We ask at which share of Mg replaced by Be the volume per atom of Mg2C (antifluorite) reaches 7.671 Å³, within 0.300 Å³. We answer this with r2SCAN calculations in the unnamed code. Calculations are available only at 0, 25, 50, 87.5 and 100 %.

We begin with 25 %, which gives 11.774 Å³. This is above the target. We probe a second setting, 87.5 %, to find the trend. The result is 7.551 Å³. This is within the tolerance, so no further run is needed. By interpolation, the setting for exactly 7.671 Å³ is about 85.7 %.